The target is a density of 5.0 g/cm³, with a tolerance of 0.2 g/cm³, among 12 crystals that contain sulfur. Each candidate is calculated in turn with rVV10 in the unnamed code. The following table lists the known mean atomic mass of each candidate.

| candidate | structure | mean atomic mass (u) |
|---|---|---|
| TaWSe3S | P3m1 | 105.63 |
| Hf2TeSe2S | P3m1 | 112.43 |
| ZnPbS2 | P6_3mc | 84.17 |
| SiSCl2 | C2/m | 32.76 |
| SnS2 | CdI2 type | 60.94 |
| Pb3SO6 | Cmcm | 74.97 |
| CdPbS2 | P-6m2 | 95.93 |
| PbS | P4/nmm | 119.63 |
| ZrSeS | P3m1 | 67.42 |
| Pt2MoS6 | C2/m | 75.39 |
| CoPS3 | C2/m | 37.22 |
| MoSnSe2S2 | Cm | 72.79 |

Among crystals that contain sulfur, a higher mean atomic mass has mostly gone with a higher density in earlier results, and the search uses this as a guide.

The first candidate is SnS2, and its density comes out as 4.3 g/cm³. Since the value is below the target, a candidate with a higher mean atomic mass is chosen: MoSnSe2S2, at 72.79 u. Its result is 5.1 g/cm³. This is the crystal that was looked for, so the search ends here.